The target was a mean nearest-neighbour distance of 2.6080 Å, within 0.0010 Å, for LuSi2 (P6/mmm), to be reached by choosing the biaxial strain in the (0001) plane. The calculations were done with PBE in Quantum ESPRESSO 7.5. Runs were possible only at 0, +0.5, +1 and +1.5 %.

At 0 %, the first result was 2.5798 Å. At this point the result was too low. It is known that stretching a crystal usually moves its atoms apart, so the search moved to +1 %. This gave 2.5984 Å. A straight line through the last two runs reached the target at about +1.52 %. The nearest available setting was +1.5 %, which gave 2.6081 Å. This met the target within the tolerance. In all, three runs were made.